Finding the strain along [010] under uniaxial stress at which Al4SbAsP2 (Pmm2) reaches a target maximum zone-centre phonon frequency without LO shift

At which strain along [010] under uniaxial stress does the maximum zone-centre phonon frequency without LO shift of Al4SbAsP2 (Pmm2) reach 396.1 cm⁻¹, within 1.0 cm⁻¹? We answer this with GFN1-xTB calculations in tblite 0.8.0. We can only run the calculation at -2, -1, 0, +1 and +2 %. No other settings are available.

We begin with 0 % and obtain 409.2 cm⁻¹.
The result is too high, and one run cannot tell us which way to move. At +2 % we get 396.6 cm⁻¹.
This is close enough to 396.1 cm⁻¹. The search ends after two runs.